We look for the biaxial strain in the (0001) plane that gives BaSi2 (CdI2 type) a volume per atom of 24.508 Å³, to within 0.070 Å³. Each run is an r2SCAN calculation in the unnamed code. The choice of settings is fixed. Calculations can be done at -4.5, -3, -1.5 and 0 %, and at no other values.

At 0 %, the first run gives 25.558 Å³.

Here the result is too high. It is known that stretching a crystal usually gives it more volume. Following this, we try −3 %. It yields 24.542 Å³.

It meets the tolerance. In total the search took two runs.